For Si3Ge3N8 (C2) we set out to find the biaxial strain in the (010) plane at which its mean nearest-neighbour distance reaches 1.7849 Å, within 0.0006 Å, by calculation with PBE in VASP 6.6.1. The set of settings we were able to run comprises 0, +0.75, +1.5 and +2.25 % and nothing else.

The search opened with a run at 0 %, which gave 1.7728 Å.
The value obtained so far was too low, and since stretching a crystal usually moves its atoms apart, the search moved to +1.5 %, which gave 1.7805 Å.
The last two runs, joined by a straight line, point to about +2.36 %. At +2.25 %, the nearest setting we could use, the calculation gave 1.7845 Å.
The result matches the target of 1.7849 Å within the tolerance, and with three runs made the search was finished.